We look for a crystal among 15 sheets that contain antimony whose ionisation energy is 4.821 eV, to within 0.040 eV. Candidates are calculated one by one with rev-vdW-DF2 in VASP. The band gap of each candidate is known from earlier calculations and is listed below.

| candidate | form | band gap (eV) |
|---|---|---|
| Sn2SbS2I3 | single layer | 1.141 |
| BiSb3Te6 | 2 layers | 0.411 |
| SnSb2Te4 | turned 180°, Te over Te | 0.554 |
| GaBi2SbTe6 | 2 layers | 0.240 |
| SbAsO4 | 2 layers | 3.196 |
| Ge2Bi3SbTe8 | single layer | 0.934 |
| Sb2S2O | 2 layers | 1.467 |
| BiSbTeSe2 | 2 layers | 0.538 |
| Bi2Sb2Te5S | 2 layers | 0.416 |
| Ge2Sb2S5 | single layer | 0.675 |
| Sb6Te7Se2 | single layer | 0.712 |
| GeSnSb4Te8 | 2 layers | 0.357 |
| In2SbCl | single layer | 0.915 |
| Sb2Se3 | single layer | 0.798 |
| BiSbTe3 | single layer | 0.772 |

For sheets that contain antimony, earlier results suggest that a larger band gap usually comes with a higher ionisation energy, and the search follows this.

Starting with SbAsO4, we obtain 6.670 eV. Since the result exceeds the target, the next choice is GeSnSb4Te8, whose band gap of 0.357 eV is smaller. It yields 4.806 eV. This crystal meets the target of 4.821 eV, and the search stops after two runs.